The 10 films that contain nitrogen are searched for a band gap of 1.4 eV, within 0.1 eV, by calculating one candidate at a time with r2SCAN+rVV10 in the unnamed plane-wave code. Earlier calculations give the following values of mean nearest-neighbour distance for the candidates:

| candidate | crystal structure | film | mean nearest-neighbour distance (Å) |
|---|---|---|---|
| AlGa3PN3(010) | Cm | 5.0 Å | 1.9243 |
| V8N(100) | P4_2/mnm | 17.2 Å | 2.1945 |
| Al3GaP2N2(11-20) | P3m1 | 3.5 Å | 1.9749 |
| MgSc2N(10-10) | P6_3/mmc | 5.5 Å | 2.3574 |
| ZrHfTiN3(010) | Imm2 | 9.0 Å | 2.1352 |
| ZrTi5N6(100) | C2/m | 19.2 Å | 2.0933 |
| SiGeN2O(010) | Cm | 9.0 Å | 1.6818 |
| ZrZnN2(11-20) | P3m1 | 9.8 Å | 1.9676 |
| RuWN(100) | P4/nmm | 7.0 Å | 2.1791 |
| ScN(110) | zinc blende | 5.1 Å | 2.0348 |

The choice is guided by earlier results for films that contain nitrogen: where the mean nearest-neighbour distance is larger, the band gap is mostly smaller.

First candidate: ZrTi5N6(100), giving 0.0 eV. The result is too low, so AlGa3PN3(010) follows, with a smaller mean nearest-neighbour distance of 1.9243 Å. It yields 1.7 eV. A straight line through the last two points calls for a mean nearest-neighbour distance of about 1.9541 Å. ZrZnN2(11-20), whose mean nearest-neighbour distance is 1.9676 Å, comes nearest and gives 2.5 eV. The result for ZrZnN2(11-20) goes the wrong way, showing that mean nearest-neighbour distance is not all that counts. The search continues. Since the value is too high, the search moves to a larger mean nearest-neighbour distance: ScN(110) (2.0348 Å), giving 1.4 eV. With the result inside the tolerance of the target, this crystal is the one sought. The search took four runs.